This part asks at which biaxial strain in the (0001) plane the c-axis product of resistivity and mean free path of Re (hcp) comes to 4.695 ×10⁻¹⁶ Ω m², with a tolerance of 0.050 ×10⁻¹⁶ Ω m². To answer this, calculations were run with PBEsol in the unnamed plane-wave code. Calculations can only be carried out at the following settings: -2.4, -1.2, 0, +1.2 and +2.4 %.

A first run is made at 0 %, and it gives 4.475 ×10⁻¹⁶ Ω m².

Because the result is too low and the direction is not yet known, a second run is made at +2.4 %. This gives 4.777 ×10⁻¹⁶ Ω m².

Following a straight line through the last two points, the target should be reached at about +1.7 %. At +1.2 %, the closest setting available, the result is 4.550 ×10⁻¹⁶ Ω m².

The target of 4.695 ×10⁻¹⁶ Ω m² lies between the results for +1.2 % and +2.4 %, which are neighbouring settings, but neither result is within the tolerance. The closest is +2.4 %, with 4.777 ×10⁻¹⁶ Ω m². A straight line between the two results reaches the target at about +2.0 %.